The exercise asked at which thickness of a hydrogen-capped film with (001) faces the minimum direct gap of Si (diamond) reached 2.01 eV, within 0.05 eV. Calculations with PBE in ABINIT were used to answer it. The available settings were 5.5, 8.2, 10.9 and 13.7 Å, and no calculations were made between or beyond them.

At 13.7 Å, the first calculation gave 1.04 eV. With the first run at the end of the available range and its result too low, every remaining candidate lay on one side. We took 8.2 Å next and obtained 1.50 eV. Moving the right way but not far enough, we took a further step to 5.5 Å. It gave 2.04 eV. The result was close enough to 2.01 eV, within the tolerance, and the search stopped here.